This section determines the biaxial strain in the (110) plane at which InSb (zinc blende) attains a density of 5.93 g/cm³, with a tolerance of 0.01 g/cm³. All runs use LDA+SOC in the unnamed plane-wave code. Only the settings -1, 0, +1 and +2 % can be computed.

We begin at 0 %. The result is 5.85 g/cm³. The current value is too low. Since stretching a crystal usually lowers its density, the setting should move accordingly. The next run uses -1 %. Its value is 5.93 g/cm³. The tolerance is satisfied. The search therefore ends.